Search over strain along [1-100] under uniaxial stress for a chosen uniaxial stress of NaCrSe2 (R-3m)

I search for the strain along [1-100] under uniaxial stress that gives NaCrSe2 (R-3m) a uniaxial stress of −1.049 GPa (tolerance 0.100 GPa), calculating with PBEsol in GPAW. Runs are possible at -1.5, -0.75, +0.75 and +1.5 % only, so I have to work with those points.

I start at −1.5 %, which gives −1.364 GPa. The last result is too low, and more stretching needs more tensile stress. I therefore chose −0.75 % as the next setting. Result: −0.676 GPa. Search finished with no setting inside the tolerance. −1.5 % and −0.75 % sit next to each other and their results enclose −1.049 GPa. The better of the two is −1.5 %, giving −1.364 GPa. A straight line through both results crosses −1.049 GPa at about −1.16 %.